Which of 11 crystals of space group P-3m1 has a basal-plane thermal expansion coefficient at 300 K of 12.22 ×10⁻⁶/K, within 0.60 ×10⁻⁶/K? We calculate the basal-plane thermal expansion coefficient at 300 K one candidate at a time with PET-OMAD-S in UPET.

The candidates and their Debye temperatures, known from earlier calculations, are listed below.

| candidate | elastic Debye temperature (K) |
|---|---|
| CaZn2As2 | 315.2 |
| CaMg2Bi2 | 218.1 |
| CaZn2P2 | 407.2 |
| TiTaN2 | 606.4 |
| SrCd2As2 | 244.1 |
| TaMoC2 | 627.1 |
| MgPb2SeS2 | 243.0 |
| Si3Ge | 470.0 |
| CuPdSb2 | 228.4 |
| MgPb2Se3 | 217.2 |
| YSc2N3 | 770.1 |

Previous results for crystals of space group P-3m1 suggest that their basal-plane thermal expansion coefficient at 300 K mostly falls as the Debye temperature rises, being smaller where the Debye temperature is higher. This relation guided which candidates were tried. For the first candidate, CaZn2As2, the calculation gives 9.24 ×10⁻⁶/K. With the result too low, the search moves to SrCd2As2, whose Debye temperature of 244.1 K is lower, and obtains 12.33 ×10⁻⁶/K. This crystal therefore meets the target of 12.22 ×10⁻⁶/K, which completes the search after two runs.